## Finding the biaxial strain in the (0001) plane at which VW3SeS7 (P3m1) reaches a target density

Here is how I found the biaxial strain in the (0001) plane at which VW3SeS7 (P3m1) has a density of 7.338 g/cm³, to within 0.030 g/cm³. All runs were done with PBE+D3(BJ) in VASP 6.6.1. The settings open to us are -2.4, -1.2, 0, +1.2 and +2.4 %, and no other values can be run.

At 0 %, the first calculation came out at 7.194 g/cm³. Since the value was too low and stretching a crystal usually lowers its density, the sensible next step was -2.4 %. It gave 7.493 g/cm³.

The last two runs, joined by a straight line, point to about -1.2 %. I ran the nearest setting available, -1.2 %, which came out at 7.339 g/cm³. This run, at -1.2 %, gave 7.339 g/cm³, which is close enough to 7.338 g/cm³, and so three runs were enough.